## Ge4Se3S (Pm): finding the strain along [010] under uniaxial stress that gives the wanted band gap

The task is to find the strain along [010] under uniaxial stress that brings the band gap of Ge4Se3S (Pm) to 1.307 eV, within 0.010 eV. Calculations with G0W0@PBE in VASP answer it. We relax the crystal structures with r2SCAN+rVV10 before these calculations. At present the workflow accepts just the settings -2, -1, 0, +1 and +2 %.

Our first run uses 0 % and returns 1.287 eV.

Since the value is too low and one point gives no direction, we make a second run at +1 %. It yields 1.342 eV.

No setting meets the tolerance. The neighbouring settings 0 % and +1 % bracket 1.307 eV, and 0 % comes closest with 1.287 eV. Interpolating linearly between them puts the target at about +0.4 %.